## Screening crystals of space group Pm for a target bulk modulus

Which of these 13 crystals of space group Pm has a bulk modulus of 66.41 GPa, within 4.00 GPa? We calculate the bulk modulus one candidate at a time, using PET-MAD-S 1.6 in UPET.

The table lists the mean nearest-neighbour distance for each candidate, from earlier calculations.

| candidate | mean nearest-neighbour distance (Å) |
|---|---|
| Y2ScIn3N6 | 2.178 |
| In8Sb3As5 | 2.675 |
| Al2InSbN4 | 1.953 |
| Y2GaBP4 | 2.285 |
| HfSiC2 | 1.949 |
| Ga2Au2SeS3 | 2.435 |
| AlGa2As2P | 2.406 |
| Ga6Sb3As2P | 2.481 |
| Ca4Cl5F3 | 2.510 |
| ZnCd3TeSe2S | 2.533 |
| Hf2Te3Se | 2.779 |
| Al12SbAs9P2 | 2.438 |
| Al2GaIn2Sb3As2 | 2.599 |

In earlier results for crystals of space group Pm, mean nearest-neighbour distance and bulk modulus mostly move in opposite directions. A larger mean nearest-neighbour distance points to a lower bulk modulus. The next candidate is picked on that basis. We start with ZnCd3TeSe2S. Result: 49.15 GPa. The value falls short. A crystal with a smaller mean nearest-neighbour distance should help. Ga2Au2SeS3, at 2.435 Å, gives 73.81 GPa. Linear estimate from the last two results: mean nearest-neighbour distance near 2.464 Å. Closest remaining candidate: Ga6Sb3As2P, at 2.481 Å. Result: 57.39 GPa. Too low, so we look for a smaller mean nearest-neighbour distance. Al12SbAs9P2 has 2.438 Å. It gives 67.43 GPa. That matches the target of 66.41 GPa. This is the crystal sought.